Target density for TaC (rock salt): search over biaxial strain in the (001) plane

The biaxial strain in the (001) plane is sought at which TaC (rock salt) has a density of 14.438 g/cm³, to within 0.040 g/cm³. The density is calculated with PBEsol using the unnamed plane-wave code. Runs can be performed at -1.6, -0.8, 0, +0.8 and +1.6 %, and at no other setting.

At 0 %, the first run yields 14.644 g/cm³. It is known that stretching a crystal usually lowers its density. As the value was too high, the search moved to +0.8 %, and the result was 14.454 g/cm³. This is within the tolerance, and the search was stopped after two runs.